**Screening of crystals that contain magnesium for a target Debye temperature**

The objective was a Debye temperature of 856.6 K, within 20.0 K, from one of 14 crystals that contain magnesium. Candidates were calculated one after another in VASP with HSE06. Previously calculated volumes per atom of the candidates are listed below.

| candidate | structure | volume per atom (Å³) |
|---|---|---|
| MgCdTe2 | P-4m2 | 34.479 |
| MgSiAs2 | I-42d | 23.324 |
| MgS | zinc blende | 22.642 |
| Mg2SeS | P-4m2 | 24.378 |
| MgGa2O4 | spinel | 10.380 |
| MgAl2O4 | spinel | 9.416 |
| LiMgAs | half-Heusler | 19.463 |
| MgZrAlIr | F-43m | 16.414 |
| MgSiP2 | I-42d | 20.723 |
| Mg2AlAgSe4 | I-42m | 25.516 |
| MgCdS2 | P-4m2 | 24.030 |
| SrMg2AsP | P3m1 | 24.025 |
| Mg4Se3S | P-43m | 25.304 |
| MgSnAs2 | I-42d | 27.566 |

Among crystals that contain magnesium, earlier data showed volume per atom and Debye temperature mostly moving in opposite directions: a larger volume per atom usually meant a lower Debye temperature. Candidates were picked accordingly.

The initial candidate, MgZrAlIr, yielded a Debye temperature of 378.5 K. Too low. The next candidate, MgAl2O4, had a smaller volume per atom (9.416 Å³) and gave 858.4 K. MgAl2O4 gave 858.4 K and met the target. The search was closed after two runs.